At what biaxial strain in the (100) plane does Hf2SiSnO8 (I-4m2) reach a maximum zone-centre phonon frequency without LO shift of 884.86 cm⁻¹, within 4.00 cm⁻¹? I worked it out with PBEsol calculations in the unnamed code. Keep in mind that I can only compute at 0, +1.5, +3 and +4.5 %.

First I tried +4.5 %. That gives 858.88 cm⁻¹. A run at one limit of the range gave a value that is too low. The search can only move inward from there. Next comes +1.5 %, with a result of 909.59 cm⁻¹. Linearly, the last two runs point to about +3.0 %. I used +3 %, the nearest available setting, which comes out at 884.31 cm⁻¹. This one is on target: +3 % gives 884.31 cm⁻¹. In total I needed three runs.